Calculations with PBEsol in VASP 6.6.1 locate the biaxial strain in the (0001) plane that brings the density of Si3Ge4Pb (P3m1) to 5.148 g/cm³, within 0.020 g/cm³. Values exist only at -4.5, -3, -1.5 and 0 %, with no intermediate settings.

The search starts at -3 %, with 5.373 g/cm³. With the current value too high, the search moves to 0 %, because stretching a crystal usually lowers its density. This setting gives 5.160 g/cm³. As this lies within the tolerance, no further runs are needed. The search took two runs.